**Determination of the pressure that gives AgInTe2 (I-42d) a specified density**

Calculations with PET-MAD-S 1.6 in UPET 0.3.1 are used to find the pressure at which the density of AgInTe2 (I-42d) comes to 6.089 g/cm³, to within 0.010 g/cm³. Calculations are available only at 0, 0.5, 1, 1.5 and 2 GPa.

The search begins at 0 GPa, where the result is 5.827 g/cm³. So far the result is too low. It is known that pressure raises the density. The search therefore moves to 0.5 GPa, and the result there is 5.897 g/cm³. A linear estimate from the last two runs places the target at about 1.87 GPa. The run is made at 2 GPa, the nearest available setting, and gives 6.092 g/cm³. With this result inside the tolerance, the search is complete after three runs.